### Share of Ga replaced by Al as a means of setting the shear modulus of GaN (zinc blende)

Using UPET 0.3.1 with PET-OMat-S, we determine the share of Ga replaced by Al at which the shear modulus of GaN (zinc blende) comes to 114.52 GPa, allowing a tolerance of 1.00 GPa. Runs are limited to 0, 25, 50, 75 and 100 %, and no intermediate settings are available.

We begin at 75 %, which gives 119.49 GPa.
The value exceeds the target. Since one run alone does not indicate the direction, we try 100 % next and obtain 125.27 GPa.
Drawing a straight line through the two most recent points gives about 54 % for the target. The closest setting we can use is 50 %, and it yields 115.19 GPa.
This agrees with the target of 114.52 GPa within the tolerance, and the search ends after three runs.

All runs mentioned in this section appear in the table that follows, arranged in the order of their execution.

```
share replaced (%)  shear modulus (GPa)
75                               119.49
100                              125.27
50                               115.19
```